At what biaxial strain in the (100) plane does the mean nearest-neighbour distance of Cu2HgGeS4 (I-42m) come to 2.305 Å, within 0.001 Å? This is settled by calculations with r2SCAN in the unnamed plane-wave code. Calculations are available only at -2, -1, 0, +1 and +2 %.

The initial run at +2 % yields 2.314 Å. The value so far is too high. Since stretching a crystal usually moves its atoms apart, the next setting is +1 %, which gives 2.309 Å. A straight line through the last two runs reaches the target at about +0.2 %. The nearest available setting, 0 %, gives 2.304 Å. The result meets the target of 2.305 Å within the tolerance, so the search stops here.

The table below summarizes every run, arranged in the sequence in which it was performed.

```
strain (%)  mean nearest-neighbour distance (Å)
2                                         2.314
1                                         2.309
0                                         2.304
```